## Step by step: reaching a chosen static permittivity in Cs2LiLaCl6 (Fm-3m) by changing the pressure

At which pressure does the static permittivity of Cs2LiLaCl6 (Fm-3m) reach 8.6, within 0.1? We answer this with calculations using PBE in Quantum ESPRESSO. Runs are available at 1, 2, 3 and 4 GPa and at no other settings.

Starting at 2 GPa, the calculation returns 9.3.

That is too high. With one run we cannot yet tell which way to go, so we try 3 GPa next and get 8.6. With 8.6 at 3 GPa, the target is met, and the search is done after two runs.